Finding the number of layers at which SnF4 (I4/mmm) reaches a target band gap

We want to know at which number of layers the band gap of SnF4 (I4/mmm) comes to 4.1 eV, allowing 0.1 eV either way. LDA calculations in CP2K will tell us. Keep in mind that runs exist for 1, 2, 3 and 4 layers only.

Our first run is at 3 layers. The result is 3.5 eV. We are below the target. To find out which direction helps, we run at 2 layers as well, which gives 3.7 eV. The result moved the right way without reaching the target. A run further on, at 1 layer, gives 4.1 eV. That is close enough to the target of 4.1 eV, and we stop after three runs.